Below, the biaxial strain in its plane is varied for BiSbTe3 (single layer) until its minimum direct gap lies within 0.01 eV of 1.01 eV. The calculations were done in PySCF 2.15.1 with PBEsol+D3. The crystal structures were relaxed beforehand with a different method, PBEsol. Keep in mind that runs exist for -3, -1.5, 0, +1.5 and +3 % only.

Starting at +1.5 %, we obtain 0.98 eV. Too low. Since one point says nothing about the direction, we make a second run at 0 %, which gives 1.01 eV. The result lies within the tolerance, and no further runs are needed.